This entry determines the strain along a shortest lattice vector under uniaxial stress at which InSnBiTe4 (single layer) attains a minimum direct gap of 0.76 eV, within a tolerance of 0.01 eV. The calculations use AM05 and were run in SIESTA 5.4.2. It should be understood that results can be obtained solely at 0, +1, +2 and +3 %.

The first run, at 0 %, gives 0.67 eV.

A value that is too low at the extreme setting used first confines the search to one side. Accordingly, the next run is made at +1 % and gives 0.69 eV.

The direction was right, the distance too small. A run at +3 %, beyond the last setting, gives 0.76 eV.

This value lies within the tolerance, so no further runs are needed.